**CdS (wurtzite): setting the volume per atom by means of the biaxial strain in the (0001) plane**

Which biaxial strain in the (0001) plane brings the volume per atom of CdS (wurtzite) to 26.311 Å³, within 0.030 Å³, was established by successive PBE calculations with VASP. Calculations are available only at -0.75, 0, +0.75 and +1.5 %, so the search is confined to these settings.

Starting at 0 %, the calculation gives 26.110 Å³.

It is known that stretching a crystal usually gives it more volume. As the result so far was too low, the search continued with +1.5 %, yielding 26.548 Å³.

A straight line through the last two results reaches the target at about +0.69 %. The nearest available setting is +0.75 %, which gives 26.330 Å³.

This lies within the tolerance, and the search ended there.